## Transverse strain of LaAlO3 (cubic perovskite) as a function of strain along [110] under uniaxial stress

At which strain along [110] under uniaxial stress does LaAlO3 (cubic perovskite) attain a transverse strain of 0.28 %, to within 0.04 %? This was determined from PET-OMAD-S calculations performed with UPET 0.3.1. Calculations are available only at the following settings: -2, -1, +1 and +2 %.

We began at +2 %, which yields -0.36 %.

Because a crystal that is stretched in one direction usually shrinks across it, a value that is too low indicates on which side the target lies. The next run was therefore made at -1 % and yielded 0.19 %.

The previous change moved the value toward the target without reaching it. Proceeding further, to -2 %, yields 0.39 %.

Although the target of 0.28 % is bracketed by the results at the adjacent settings -2 % and -1 %, neither result lies within the tolerance. Of the two, -1 % comes closest, giving 0.19 %. Interpolating linearly between them places the target near -1.5 %.